Aim of this experiment: find, among 10 crystals that contain strontium, one with a net spin moment per atom of 0.195 μB (tolerance 0.030 μB). Method: vdW-DF-C09 in SIESTA, one candidate after the other.

For each candidate, the volume per atom is known from previous calculations, as listed here.

```
candidate           structure  volume per atom (Å³)
Sr2HfRuO6                C2/m                12.786
SrCoO3       cubic perovskite                10.827
SrRuO3       cubic perovskite                12.071
SrFeO3       cubic perovskite                10.931
SrFeCO2                P4/mmm                11.530
SrRuO3                   Imma                12.044
SrCo2P2                I4/mmm                15.924
Sr3VO4                  Pm-3m                15.194
Sr2Fe2S2OF2            I4/mmm                15.522
Sr2IrS2O2                Imm2                18.167
```

The choice is guided by earlier results for crystals that contain strontium. In those, crystals with a larger volume per atom mostly show a smaller net spin moment per atom. For SrRuO3 (Imma), the first candidate, the net spin moment per atom is 0.345 μB. The value exceeds the target. A candidate with a larger volume per atom is Sr2HfRuO6 (12.786 Å³), and its result is 0.192 μB. The calculation for Sr2HfRuO6 gives 0.192 μB, which meets the target of 0.195 μB. In total, two runs were needed.